Screening crystals that contain ruthenium by density

Calculations with PBEsol, run in VASP 6.6.1, are used here to find which of 10 crystals that contain ruthenium has a density of 8.535 g/cm³, within a tolerance of 0.300 g/cm³, testing one candidate at a time.

The following table shows the mean atomic mass of each candidate, a property available before the search begins.

```
candidate    structure  mean atomic mass (u)
NiCuRuMo         F-43m                  79.8
RhRu9            P-6m2                 101.3
Ru3SiGe4          P3m1                  77.7
Ru3W2           I4/mmm                 134.2
PdRuSi2         P4/mmm                  65.9
IrRu4               Cm                 119.3
PtRu            Pmn2_1                 148.1
BaCaAlRuO6       F-43m                  40.1
Ni3RuSi2Ge2         Pm                  59.8
Co3Ru2W           P3m1                  93.8
```

The choice of candidates is guided by what earlier results show for crystals that contain ruthenium: a higher mean atomic mass usually comes with a higher density. For BaCaAlRuO6, tried first, the density is 5.814 g/cm³. Since the value falls short, the search moves to PdRuSi2, whose mean atomic mass of 65.9 u is higher. It gives 8.372 g/cm³. This result is within the tolerance, and so this crystal is the answer to the search.